Task: among 8 crystals of space group P2, find one with a band gap of 1.206 eV ± 0.100 eV. Each candidate is calculated separately with rev-vdW-DF2 in VASP 6.6.1. Earlier calculations give the following mean nearest-neighbour distances for the candidates.

<table>
<tr><th>candidate</th><th>mean nearest-neighbour distance (Å)</th></tr>
<tr><td>ZrPt2SnS8</td><td>2.427</td></tr>
<tr><td>ZrHfCl8</td><td>2.388</td></tr>
<tr><td>ZrTa2SnS8</td><td>2.472</td></tr>
<tr><td>WSiGeO6</td><td>1.694</td></tr>
<tr><td>ZrHf2TiSe8</td><td>2.619</td></tr>
<tr><td>Hg4TeSO8</td><td>1.834</td></tr>
<tr><td>ZrMo2SnS8</td><td>2.441</td></tr>
<tr><td>ZrTi2SnS8</td><td>2.460</td></tr>
</table>

The mean nearest-neighbour distance serves as a guide here, since earlier results for crystals of space group P2 show that a larger mean nearest-neighbour distance mostly comes with a smaller band gap.

1. First run: ZrTi2SnS8, giving 0.000 eV.
2. Since that is too low, ZrHfCl8, with a smaller mean nearest-neighbour distance of 2.388 Å, is next. Result: 3.508 eV.
3. Linear estimate: mean nearest-neighbour distance ≈ 2.435 Å. Closest remaining candidate: ZrMo2SnS8, at 2.441 Å. Result: 0.000 eV.
4. The result is below the target. We move to a smaller mean nearest-neighbour distance and take ZrPt2SnS8 (2.427 Å), which gives 1.207 eV.

This crystal matches the target value 1.206 eV, so the search stops after four runs.